## Finding the pressure that gives MnPt3 (Cu3Au type) the wanted maximum zone-centre phonon frequency without LO shift

The aim of this search is the pressure that brings the maximum zone-centre phonon frequency without LO shift of MnPt3 (Cu3Au type) to 200.2 cm⁻¹ within 0.7 cm⁻¹. All runs use SevenNet-l3i5 in SevenNet. My runs are restricted to 0, 1.5, 3 and 6 GPa.

I started at 0 GPa, which gives 196.7 cm⁻¹. First run: extreme setting, value too low. Remaining settings lie on one side. Run at 1.5 GPa gives 200.1 cm⁻¹. That is close enough to the target of 200.2 cm⁻¹, and the search ends here.